Search for the pressure that gives TiAl (P4/mmm) a target product of resistivity and mean free path

The question is at which pressure the product of resistivity and mean free path of TiAl (P4/mmm) reaches 8.16 ×10⁻¹⁶ Ω m², within 0.05 ×10⁻¹⁶ Ω m². Calculations with vdW-DF-cx in VASP 6.6.1 answer it. Calculations can be performed at 0, 5, 10, 15 and 20 GPa and at no other setting.

At 15 GPa, the first run gives 7.92 ×10⁻¹⁶ Ω m². The value is too low. A single run cannot show the direction. So a second run is made at 10 GPa, giving 8.15 ×10⁻¹⁶ Ω m². The setting 10 GPa gives 8.15 ×10⁻¹⁶ Ω m². The target is met after two runs.